## Screening of films with (10-10) faces for a target value of maximum atomic spin moment

This search concerns 13 films with (10-10) faces, of which one with a maximum atomic spin moment within 0.09 μB of 1.82 μB is to be found. Each candidate is evaluated separately in GPAW with PBE. Values of density of states near the Fermi level from earlier calculations are given for all candidates in the following table.

```
candidate        crystal structure                     film  DOS within 0.2 eV of the Fermi level (states/eV per atom)
MnFeTe2(10-10)               P-3m1                    3.6 Å                                                      0.922
MnZn3O4(10-10)                   –  11 Å, Mn at the surface                                                      0.067
TiCrS2(10-10)                P-3m1                    5.9 Å                                                      0.351
CrGeTe2(10-10)               P-3m1                   14.4 Å                                                      0.328
CrSe(10-10)              NiAs type                    9.8 Å                                                      0.415
Fe3Si2Ge(10-10)                  –   7 Å, Ge at the surface                                                      0.866
Al2Co(10-10)                 P-3m1                    7.1 Å                                                      0.752
TiCrSe2(10-10)               P-3m1                    9.5 Å                                                      0.584
Co2Rh(10-10)             CdI2 type                    9.0 Å                                                      1.301
NbMnP2(10-10)                P-3m1                   11.5 Å                                                      0.608
Pd5Ru(10-10)                     –  14 Å, Ru at the surface                                                      1.856
FeTe(10-10)              NiAs type                    3.6 Å                                                      0.974
CoRu3(10-10)                     –   9 Å, Co at the surface                                                      1.288
```

For films with (10-10) faces, earlier results indicate that the maximum atomic spin moment is mostly smaller where the density of states near the Fermi level is higher. The candidates are chosen on this basis. A first calculation for CrSe(10-10) gave a maximum atomic spin moment of 3.45 μB. As the last result is too high, CoRu3(10-10), with a higher density of states near the Fermi level (1.288 states/eV per atom), was calculated next and gave 1.59 μB. To bring the value up, the next pick had a lower density of states near the Fermi level. It was FeTe(10-10), whose density of states near the Fermi level was 0.974 states/eV per atom, and the result was 2.39 μB. After three runs, the search was concluded. According to the guiding rule and the values computed so far, a suitable crystal would be expected to have a density of states near the Fermi level in the range from 0.974 states/eV per atom to 1.288 states/eV per atom. None of the remaining candidates lies in this range. Of the crystals examined, CoRu3(10-10) came closest, with 1.59 μB.